Finding the biaxial strain in the (001) plane that gives Ba3HfTi2O9 (Pmm2) the wanted mean nearest-neighbour distance

To find the biaxial strain in the (001) plane that brings the mean nearest-neighbour distance of Ba3HfTi2O9 (Pmm2) to 2.1340 Å, within a tolerance of 0.0009 Å, a sequence of MACE-MPA-0 calculations was run with MACE 0.3.16. In practice this question can only be addressed at -0.8, 0, +0.8 and +1.6 %, since these are the only settings at which runs are possible.

The opening run is made at +1.6 % and returns 2.1456 Å.

The result so far was too high, and since stretching a crystal usually moves its atoms apart, the next run used 0 %, which gave 2.1338 Å.

Since this meets the target of 2.1340 Å within the tolerance, the search ended here, having required two runs in all.